Screening crystals of three elements by mean nearest-neighbour distance

Looking for a mean nearest-neighbour distance of 1.832 Å within 0.040 Å among 10 crystals of three elements, calculating one candidate at a time with PBE in VASP 6.6.1.

The candidates with their known mean atomic mass:

```
candidate     structure  mean atomic mass (u)
MgAuSn     half-Heusler                113.33
HfTiSi2            Cmmm                 70.63
TiNbGe2            Pmmm                 71.51
GeC2O6               C2                 21.41
K8Sb5P               Cm                 68.04
AuB3P3               Pm                 46.05
Ti2NiRu          P4/mmm                 63.87
InNi2Sb          Pmn2_1                 88.49
LiTaS2         P6_3/mmc                 63.00
HfWO4              P2/c                 71.05
```

In earlier results for crystals of three elements, those with a higher mean atomic mass mostly showed a larger mean nearest-neighbour distance. So we lean on the mean atomic mass when choosing.

We started with InNi2Sb. Its mean nearest-neighbour distance comes out at 2.564 Å.

The last result is above the target, so the search moves to a lower mean atomic mass. LiTaS2, with 63.00 u, gives 2.317 Å.

Since the value exceeds the target, the next candidate is AuB3P3, whose mean atomic mass is lower at 46.05 u. Its result is 1.854 Å.

So this crystal is the one the search was after. Done after three runs.